Density of Nb7Co6 (R-3m) as a function of biaxial strain in the (0001) plane

At which biaxial strain in the (0001) plane does the density of Nb7Co6 (R-3m) reach 9.49 g/cm³, within 0.02 g/cm³? We answer this with PBEsol calculations in Quantum ESPRESSO 7.5. The accessible settings are restricted to -2, -1, 0, +1 and +2 %.

The first run, at 0 %, gives 9.28 g/cm³. With the value too low, the next step follows from physics: stretching a crystal usually lowers its density. Hence -1 %, giving 9.39 g/cm³. The last two results, joined by a straight line, meet the target near -1.9 %. At -2 %, the closest available setting, the value is 9.50 g/cm³. This is within tolerance of the target, and no further runs are needed.

The following table collects all runs above, in order of execution.

\begin{tabular}{lr}
\hline
strain (\%) & density (g/cm³) \\
\hline
0 & 9.28 \\
-1 & 9.39 \\
-2 & 9.50 \\
\hline
\end{tabular}